Goal: the biaxial strain in the (010) plane where YSc3InN5 (Cm)'s volume per atom comes to 11.782 Å³, within 0.030 Å³. Calculations are done with PET-OMAD-S+D3(BJ) in UPET 0.3.1. The choice of setting is limited to -1, 0, +1 and +2 %.

At −1 %, the first run gives 11.597 Å³. The result is too low. Recall that stretching a crystal usually gives it more volume. We therefore try +1 % and get 11.946 Å³. The last two runs give a straight line. It reaches the target at about +0.1 %. We run at 0 %, the nearest setting, and get 11.770 Å³. The search ends here. At 0 %, the value is 11.770 Å³, within the tolerance.

Here are all the runs, in the order in which they were made.

```
strain (%),volume per atom (Å³)
-1,11.597
1,11.946
0,11.770
```